**AuBi (NiAs type): density controlled by share of Bi replaced by In**

The target is a density of 12.894 g/cm³ for AuBi (NiAs type), to within 0.080 g/cm³. The setting varied is share of Bi replaced by In, and each run uses r2SCAN in the unnamed plane-wave code. Of all possible settings, only 0, 16.7, 50, 83.3 and 100 % are covered by calculations.

Starting at 100 % yields 11.594 g/cm³. Too low a value at the very first setting, which lies at one end of the range, leaves settings on one side only. Of these, 50 % is tried next and gives 12.379 g/cm³. The last two runs, joined by a straight line, point to roughly 17 %. 16.7 % is the closest setting available and yields 12.873 g/cm³. The search is complete after three runs, since the result lies within the tolerance.